This search goes through 10 crystals that contain germanium one at a time, calculating the band gap with PBE in GPAW 26.7.0, until one reaches 0.85 eV within 0.03 eV. The mean atomic mass is available for all the candidates, as follows.

| candidate | structure | mean atomic mass (u) |
|---|---|---|
| Zn2SiGeAs4 | I-4 | 66.4 |
| TaGe2Pb2C | P3m1 | 125.4 |
| K4Na4SiGe3As8 | C2 | 54.7 |
| Ge6Sn3Te3Se2S4 | Cm | 81.2 |
| SiGe | NiAs type | 50.4 |
| Zr2GeSn | P3m1 | 93.4 |
| HfSi2GeO8 | P2/m | 36.3 |
| ZnCdGe2O4 | Pm | 48.4 |
| GaInGeS4 | I-4m2 | 55.1 |
| Si5GeSn2 | P3m1 | 56.3 |

Earlier results for crystals that contain germanium show that those with a higher mean atomic mass mostly have a smaller band gap, which guides the choice here.

1. Starting with Zn2SiGeAs4: 0.40 eV.
2. As the result is below the target, the next candidate should have a lower mean atomic mass. ZnCdGe2O4, at 48.4 u, comes out at 0.86 eV.

That is the one. Two runs in all.